Among crystals that contain tungsten: finding a crystal with a given shear modulus

Among 10 crystals that contain tungsten, we looked for one with a shear modulus of 74.70 GPa, within 3.00 GPa. The shear modulus was calculated with SevenNet-l3i5 in SevenNet 0.13.0, candidate by candidate. Earlier calculations gave the volume per atom of each candidate. The table lists them.

\begin{tabular}{lr}
\hline
candidate & volume per atom (Å³) \\
\hline
ZrAl6W (C2/m) & 16.18 \\
WSiC2 (P3m1) & 11.49 \\
ZrWO4 (Pc) & 11.96 \\
NbVW2 (P2/m) & 15.94 \\
TiWSi2Ge2 (F222) & 15.02 \\
Nb5Ga2W (P-4m2) & 17.15 \\
Ta2WCN2 (P3m1) & 10.79 \\
VW2N3 (R32) & 9.90 \\
Cr3WMo2N6 (Cm) & 9.26 \\
TaW2N3 (P-3m1) & 10.17 \\
\hline
\end{tabular}

We relied on a trend seen in crystals that contain tungsten. Where the volume per atom was larger, the shear modulus was mostly lower. The next candidate was picked on that basis.

A first calculation on NbVW2 gave a shear modulus of 49.44 GPa. The result was below the target. We chose ZrWO4, whose volume per atom was smaller at 11.96 Å³. It gave 66.89 GPa. Fitting a straight line to the last two results gave a volume per atom of about 10.18 Å³. The next run was on TaW2N3, with 10.17 Å³. The value was 73.49 GPa. This crystal met the target of 74.70 GPa. The search ended.